Target density for Ge (R-3): a search over share of Ge replaced by Si

Question: what share of Ge replaced by Si gives Ge (R-3) a density of 5.423 g/cm³, within 0.100 g/cm³? The runs below use r2SCAN as implemented in VASP. Available settings: 0, 12.5, 50, 87.5 and 100 %. Calculations at other settings are not possible.

The first run, at 100 %, gives 2.570 g/cm³. My first run used the setting at one end of the range, and its result came out too low. That leaves only settings on one side, so I ran 87.5 % next, which gives 3.030 g/cm³.

A straight line through the last two runs reaches the target at about 22 %. The nearest available setting is 12.5 %, which gives 5.449 g/cm³. This meets the target within the tolerance, which ends the search after three runs.

Table of runs, in order of execution:

| share replaced (%) | density (g/cm³) |
|---|---|
| 100 | 2.570 |
| 87.5 | 3.030 |
| 12.5 | 5.449 |